The aim is to find the pressure that gives Ti2Ta2NbC5 (R3m) a lattice parameter a of 3.1159 Å, within 0.0010 Å. This is worked out with a series of calculations using r2SCAN in VASP 6.6.1. Results can be obtained for 0, 1.5, 3 and 4.5 GPa and nothing in between.

The first run, at 4.5 GPa, gives 3.1142 Å.

With the current value too low, we can use a simple physical fact. Pressure usually shortens the lattice parameters. Following this, the search moves to 3 GPa and obtains 3.1191 Å.

No setting hits the target. The target of 3.1159 Å lies between the results for 3 GPa and 4.5 GPa, two neighbouring settings, yet neither comes within the tolerance. The closest is 4.5 GPa, at 3.1142 Å. A straight line between the two results would reach the target at about 4.0 GPa.